Among 14 crystals that contain magnesium, a crystal with a mean nearest-neighbour distance of 2.555 Å (tolerance 0.030 Å) is sought. Each candidate is calculated separately with r2SCAN+D3(BJ)-ATM in the unnamed code. Each candidate is listed with its mean atomic mass, which does not need to be calculated.

```
candidate        structure  mean atomic mass (u)
Mg2Zn3CdO6            P31m                    38
MgCdCl4               C2/m                    46
MgSnO3                 R-3                    38
MgCdS2               I-42d                    50
MgSnO2                Imma                    44
Mg3ZnTe4             P-43m                    81
MgSiN2                P3m1                    20
Mg3CdSiSnO8            R3m                    33
MgH2                rutile                     9
MgZn3O4               P3m1                    36
MgSe           zinc blende                    52
Mg3ZnCd2Se3S3         P31m                    58
MgSnO2              P4_2mc                    44
MgGeP2               I-42d                    40
```

For crystals that contain magnesium, earlier results indicate that mean atomic mass and mean nearest-neighbour distance mostly rise together: a higher mean atomic mass goes with a larger mean nearest-neighbour distance. This relation is used to select candidates. Run 1, MgH2: 1.921 Å. Since the value falls short of the target, the search moves to a higher mean atomic mass. MgSnO2 (Imma), at 44 u, gives 2.041 Å. The value is too low. Mg3ZnTe4, with its higher mean atomic mass of 81 u, is calculated next and yields 2.708 Å. Above target. Selecting a lower mean atomic mass: MgSe, mean atomic mass 52 u, result 2.564 Å. The search is complete: the crystal sought has been identified after four runs.